# Finding the strain along [110] under uniaxial stress that gives LaAlO3 (cubic perovskite) a target minimum direct gap

The goal is the strain along [110] under uniaxial stress that brings the minimum direct gap of LaAlO3 (cubic perovskite) to 4.60 eV, within 0.02 eV. We calculate with G0W0@PBE in VASP. The calculations start from structures already relaxed with r2SCAN. For this question, the data set offers runs at 0, +1, +2 and +3 % and nowhere else.

A first run at 0 % returns 4.95 eV. A value that is too high at the outermost setting leaves only one direction open. The search therefore tries +2 % next and obtains 4.71 eV. Drawing a straight line through the last two results, we expect the target at about +2.9 %. The run at +3 %, the nearest option, yields 4.59 eV. The target, 4.60 eV, is reached within the tolerance, and the search stops.